# Tuning the width of the top valence band of PbF2 (fluorite) by pressure

At what pressure does PbF2 (fluorite) have a width of the top valence band of 1.82 eV, within 0.03 eV? PBE runs in the unnamed plane-wave code are used to find out. At -2, -1, 0, 0.9, 2.1, 4.5, 9, 15, 22.5 and 30 GPa a run is possible, and at no other setting.

Starting at 0 GPa yields 1.75 eV. Too low so far. With a single point the direction is unknown, so -2 GPa is tried next, giving 1.58 eV. Drawing a straight line through the last two results puts the target at about 0.82 GPa. The run at 0.9 GPa, the nearest setting, gives 1.83 eV. Close enough to 1.82 eV. The search stops after three runs.

For reference, the runs in the order they were carried out:

```
pressure (GPa),top valence band width (eV)
0,1.75
-2,1.58
0.9,1.83
```